Which of 10 crystals of space group P1 has a minimum optical phonon frequency of 29.52 cm⁻¹, within 4.00 cm⁻¹? The minimum optical phonon frequency is calculated for one candidate at a time with PET-OMat-S in UPET.

The table below lists the bulk modulus of each candidate, taken from earlier calculations.

| candidate | bulk modulus (GPa) |
|---|---|
| MgW2P2O10 | 81.5 |
| ZnAg2HgAs2S6 | 31.6 |
| Al2TeSe2 | 23.7 |
| YSc2InN4 | 167.9 |
| Mg4HfSi2SnN8 | 140.4 |
| Si9Ge3N16 | 201.6 |
| YSc2GaN4 | 141.3 |
| HfZn4Si2GeN8 | 163.2 |
| Li4SiGeS6 | 33.9 |
| SiPb11 | 36.9 |

In earlier results for crystals of space group P1, the minimum optical phonon frequency mostly rises with the bulk modulus, so that a higher bulk modulus goes with a higher minimum optical phonon frequency. The candidates are chosen accordingly. Starting with Mg4HfSi2SnN8, the calculated minimum optical phonon frequency is 118.21 cm⁻¹. The result is above the target. The search therefore moves to a crystal with a lower bulk modulus, ZnAg2HgAs2S6 (31.6 GPa), which gives 29.65 cm⁻¹. This crystal is the one that was looked for, so the search ends here.